The aim is to find, among 11 crystals that contain magnesium, one with a longitudinal speed of sound of 5.37 km/s to within 0.10 km/s. Candidates are calculated one after another using PET-OMat-S in UPET.

Listed below is the mean atomic mass of each candidate, known before the search.

| candidate | mean atomic mass (u) |
|---|---|
| CaMgSn2 (P4/mmm) | 75 |
| MgZn4S5 (R3m) | 45 |
| Mg3Zn3Se4S2 (Pmn2_1) | 54 |
| MgAg2SiSe4 (I-42m) | 73 |
| MgZn2CdSe2S2 (P2) | 61 |
| Na2MgMn3O8 (R-3m) | 26 |
| BaCaMg4P4 (P2/m) | 40 |
| MgScB4 (Immm) | 19 |
| La2Mg17 (R-3m) | 36 |
| MgAs2P2 (P2_1/c) | 47 |
| MgZn2CdS4 (P3m1) | 49 |

Earlier results for crystals that contain magnesium show that those with a higher mean atomic mass mostly have a lower longitudinal speed of sound, and this guides the choice. As a starting point, MgZn2CdSe2S2 is calculated, giving a longitudinal speed of sound of 4.48 km/s. This is too low, so a crystal with a lower mean atomic mass comes next: Mg3Zn3Se4S2, whose mean atomic mass is 54 u. It gives 4.68 km/s. From a straight line through the two latest points, a mean atomic mass of about 30 u is expected to meet the target. Next comes Na2MgMn3O8, whose mean atomic mass of 26 u is the closest available, with a result of 6.79 km/s. A linear estimate puts the target at a mean atomic mass of about 45 u. Of the remaining crystals, MgZn4S5 is nearest, at 45 u, and it yields 5.47 km/s. That crystal meets the target of 5.37 km/s, and the search stops here.